At what biaxial strain in the (001) plane does MgZnO2 (Cm) reach a volume per atom of 11.821 Å³, within 0.020 Å³? Calculations with PBEsol in VASP 6.6.1 can answer that, as follows. The set of settings is fixed at -3, -2, -1 and 0 %, and runs outside that set are not possible.

A first run at 0 % comes out at 11.863 Å³.
So far the result is too high, and because stretching a crystal usually gives it more volume, the search moves to -2 %. That run gives 11.630 Å³.
The target lies between the results at -2 % and 0 %, so the next run is at -1 %, between the two. It gives 11.751 Å³.
Between the neighbouring settings -1 % and 0 % the result passes through 11.821 Å³, but neither run lands within tolerance, so no setting qualifies. The nearest is 0 %, giving 11.863 Å³. A linear estimate between the two places the target near -0.4 %.